**Selecting from crystals of three elements by effective hole mass**

Sought is the one among 9 crystals of three elements whose effective hole mass equals 2.4 mₑ within 0.1 mₑ. Each candidate is calculated in turn with RPBE using VASP 6.6.1. Structural relaxation preceded the calculations and was done with PBEsol. For each candidate, earlier calculations provide the band gap:

| candidate | band gap (eV) |
|---|---|
| Ce3ZrO8 (Pm-3m) | 2.0 |
| BaCa2As2 (Cmc2_1) | 0.7 |
| YAlN2 (P3m1) | 2.1 |
| Ga2BP3 (Imm2) | 0.8 |
| BaInAs (P3m1) | 0.5 |
| Sn2Sb2O7 (Fd-3m) | 2.1 |
| Zn2HgSe3 (Imm2) | 0.5 |
| Al2AsP (R3m) | 1.5 |
| Sc5GaN6 (C2/m) | 0.4 |

For crystals of three elements, earlier results point to a trend: a larger band gap mostly comes with a larger effective hole mass. The choice of candidates follows it.

First comes Sc5GaN6, whose effective hole mass comes out as 0.4 mₑ. For Ce3ZrO8, chosen for its larger band gap of 2.0 eV after a result that was too low, the calculation gives 2.4 mₑ. The target of 2.4 mₑ is met within the tolerance by this crystal, and no further candidates are needed.